We are given 14 crystals that contain gallium and need one with a Young's modulus of 72.6 GPa, to within 10.0 GPa. Candidates are calculated one by one using PBE in the unnamed code.

Earlier calculations give the following values of formation energy for the candidates.

| candidate | structure | formation energy (eV/atom) |
|---|---|---|
| Al5GaP6 | P31m | -0.598 |
| ScZnGaO4 | Imma | -2.296 |
| Y2Ga5In | I4/mmm | -0.494 |
| GaIn2As2P | P3m1 | -0.250 |
| Sr2GaSbO6 | P4/mmm | -2.132 |
| Sc3GaN4 | I4/mmm | -1.365 |
| MgGa2Sb2 | R-3m | -0.143 |
| ScGaInN3 | C2/c | -0.440 |
| Al2Ga3AsP4 | R3m | -0.487 |
| Be2AlGa3O8 | Pm | -2.256 |
| Al3GaO6 | R3 | -2.679 |
| ZnGaTlO4 | R3m | -1.270 |
| AlGaBi2O6 | R3 | -1.747 |
| GaInO3 | P6_3/mmc | -1.688 |

Here we rely on earlier results for crystals that contain gallium, in which a higher formation energy mostly goes together with a lower Young's modulus. To start, we take ScZnGaO4, which gives 183.6 GPa. To bring the result down, the search picks a crystal with a higher formation energy: ZnGaTlO4 (-1.270 eV/atom). It gives 122.5 GPa. By a straight line through the two latest results, the target lies near a formation energy of -0.432 eV/atom. Trying ScGaInN3 (-0.440 eV/atom) gives 260.2 GPa. Here the rule of thumb fails: ScGaInN3 lies further from the target, so more than formation energy matters. The search proceeds. To bring the value down, MgGa2Sb2 is calculated (formation energy -0.143 eV/atom, higher): 54.7 GPa. A straight line through the last two results puts the target at a formation energy of about -0.169 eV/atom. Of the remaining candidates, GaIn2As2P (-0.250 eV/atom) comes nearest and gives 75.6 GPa. The search ends with GaIn2As2P at 75.6 GPa, after five runs.